Search among crystals that contain sulfur for a target effective hole mass

Target: an effective hole mass of 1.18 mₑ (within 0.04 mₑ) among 10 crystals that contain sulfur. Candidates are calculated one at a time with PBE using Quantum ESPRESSO 7.5.

For each candidate, the band gap is known from earlier calculations:

| candidate | structure | band gap (eV) |
|---|---|---|
| LiAgSO4 | P6_3 | 2.7 |
| Sr4Se3S | Pm-3m | 2.3 |
| Ca2Zr2SO5 | Pmn2_1 | 2.7 |
| Mn2SeSO8 | Amm2 | 0.9 |
| VGaSb4S10 | Cm | 0.4 |
| NaS | P6_3/mmc | 1.2 |
| BiSbTe2S | C2/m | 0.4 |
| Zn3Cd3Te2Se2S2 | Pc | 0.6 |
| Mg2ZrTiS6 | R3 | 1.1 |
| MgCd2Te2S | Imm2 | 0.9 |

Within crystals that contain sulfur, earlier data link a larger band gap with a larger effective hole mass in most cases. This guides the choice, and the rule is not applied beyond crystals that contain sulfur. A first calculation for BiSbTe2S yields 0.42 mₑ. Below target, so a larger band gap is needed. Mn2SeSO8, at 0.9 eV, gives 1.20 mₑ. This crystal is the one that was looked for. No further candidates are checked.